# Finding a target band gap among films with (010) faces

The aim was to find, among 8 films with (010) faces, one whose band gap is 1.231 eV to within 0.200 eV. I used PBEsol in Quantum ESPRESSO 7.5 and calculated one candidate at a time. For each candidate, the mean nearest-neighbour distance is already known from earlier calculations. I collect these values in the following table.

\begin{tabular}{lrrr}
\hline
candidate & crystal structure & film & mean nearest-neighbour distance (Å) \\
\hline
TaAlO4(010) & Pbcn & 5.6 Å & 1.803 \\
TaVO5(010) & P2\_1/m & 5.6 Å & 1.774 \\
HfTiSi2(010) & P2\_1/m & 3.7 Å & 2.523 \\
FeCo(010) & Cmme & 7.9 Å & 2.378 \\
Au3Pt(010) & C2/m & 8.5 Å & 2.754 \\
VPt2(010) & Immm & 7.6 Å & 2.616 \\
Li2TaNbO6(010) & Amm2 & 6.6 Å & 1.866 \\
Ta3N5(010) & Cmcm & 10.2 Å & 1.948 \\
\hline
\end{tabular}

I relied on a trend seen in earlier results for films with (010) faces: where the mean nearest-neighbour distance is larger, the band gap mostly falls.

1. My first calculation was for Au3Pt(010). The result is 0.000 eV.
2. Since the result is too low, the next candidate has a smaller mean nearest-neighbour distance. I chose HfTiSi2(010) (2.523 Å), which gives 0.000 eV.
3. Too low, so I looked for a smaller mean nearest-neighbour distance and took FeCo(010) (2.378 Å). The result is 0.000 eV.
4. The result lies below the target, so the next candidate was Ta3N5(010), with a smaller mean nearest-neighbour distance of 1.948 Å. Its result is 1.283 eV.

This crystal is the one I was looking for.